Find the pressure at which NiAs (NiAs type) has a lattice parameter c of 4.9490 Å, within 0.0060 Å. The runs use PBEsol in GPAW 26.7.0. Only the settings 0, 5, 10 and 15 GPa can be used for runs.

Start at 15 GPa: the result is 4.8215 Å. The value is too low. We know that pressure usually shortens the lattice parameters, so 5 GPa is the setting to try, and it yields 4.8978 Å. The last two runs, joined by a straight line, meet the target at about -1.7 GPa. At 0 GPa, the nearest setting, the result is 4.9462 Å. Close enough to 4.9490 Å, within the tolerance. Done.